Which of 10 crystals that contain cadmium has a band gap of 0.95 eV, within 0.07 eV? Calculations with PBE in FLEUR MaX-R8.1, one candidate at a time, can find out. The structures themselves come from an earlier relaxation with PBEsol. For every candidate, the mean atomic mass is known in advance, as follows.

| candidate | structure | mean atomic mass (u) |
|---|---|---|
| ZnCd2Se3 | I-4m2 | 88 |
| Zn2CdTe2Se | P3m1 | 96 |
| LiDy4MnCd2 | R-3m | 117 |
| SrCdSbF | P4/nmm | 85 |
| HgCdTe2 | P-4m2 | 142 |
| CsRbCd2Br6 | Fm-3m | 92 |
| MgCdSn2O6 | R3 | 47 |
| MgCd3 | Cu3Au type | 90 |
| Al2CdS4 | spinel | 42 |
| CdPbS2 | Pmn2_1 | 96 |

Among crystals that contain cadmium, a higher mean atomic mass has mostly gone together with a smaller band gap in earlier results, and that pattern guides the search.

The search starts with Zn2CdTe2Se, which gives 0.24 eV. Since the value is below the target, SrCdSbF follows, its mean atomic mass of 85 u being lower. It returns 0.77 eV. To bring the value up, a crystal with a lower mean atomic mass is chosen: MgCdSn2O6, at 47 u. It gives 1.81 eV. In the end, no crystal turned up. Between 47 u and 85 u is where the mean atomic mass of the sought crystal ought to fall, according to both the rule behind the search and the values obtained so far, but every candidate not yet tried lies outside that band. The best near miss was SrCdSbF, at 0.77 eV.